Which of 8 films with (010) faces has a density of states near the Fermi level of 0.546 states/eV per atom, within 0.030 states/eV per atom? We compute the density of states near the Fermi level one candidate at a time with PBE in Quantum ESPRESSO.

The table lists the mean nearest-neighbour distance of each candidate, taken from earlier calculations.

| candidate | crystal structure | film | mean nearest-neighbour distance (Å) |
|---|---|---|---|
| BaLaBi(010) | Imm2 | 7.8 Å | 3.4840 |
| TaNb2Mo(010) | – | 9 Å, Ta at the surface | 2.7791 |
| TaNb(010) | Cmme | 7.0 Å | 2.8070 |
| Ca4AgHgSi2(010) | – | 8 Å, Hg at the surface | 2.8581 |
| Ta2WCN2(010) | Amm2 | 18.4 Å | 2.0526 |
| Ca2WN2(010) | C2/m | 5.2 Å | 2.1129 |
| ZrTiNi2(010) | – | 10 Å, Ti at the surface | 2.5500 |
| ZrTiSi4(010) | P2_1/m | 7.3 Å | 2.4901 |

For films with (010) faces, earlier results mostly pair a larger mean nearest-neighbour distance with a higher density of states near the Fermi level, and this guides the search. The search begins with TaNb(010), at 1.441 states/eV per atom. Above the target, hence Ta2WCN2(010) next, whose mean nearest-neighbour distance of 2.0526 Å is smaller. Result: 0.340 states/eV per atom. By a straight line through the last two results, the target lies at a mean nearest-neighbour distance of about 2.1938 Å. The closest remaining crystal, Ca2WN2(010) (2.1129 Å), gives 0.532 states/eV per atom. This lies close enough to the target of 0.546 states/eV per atom, which makes this crystal the answer.